### Step by step: reaching a chosen volume per atom in LaAl2BiO6 (I-42m) by changing the strain along [100] under uniaxial stress

Using PBEsol in VASP, we calculate the volume per atom of LaAl2BiO6 (I-42m) at several settings of the strain along [100] under uniaxial stress, looking for the one that gives 10.797 Å³ within 0.009 Å³. Runs are available at -0.75, 0, +0.75 and +1.5 % and at no other settings.

A first calculation at 0 % yields 10.734 Å³. Our current value is too low. Because stretching a crystal usually gives it more volume, the next run uses +1.5 %, and the result is 10.820 Å³.

The straight line through our last two points crosses the target near +1.10 %. Running at +0.75 %, the closest setting, gives 10.776 Å³. None of the available settings gives a result within the tolerance. The target of 10.797 Å³ falls between the results for +0.75 % and +1.5 %, which are neighbours. The closest is +0.75 %, with 10.776 Å³. Linear interpolation between the two results suggests the target would be met at about +1.11 %.

It helps to collect all the runs in one place, so the table below gives them in the order they were made.

```json
[
  {"strain (%)": 0, "volume per atom (Å³)": 10.734},
  {"strain (%)": 1.5, "volume per atom (Å³)": 10.820},
  {"strain (%)": 0.75, "volume per atom (Å³)": 10.776}
]
```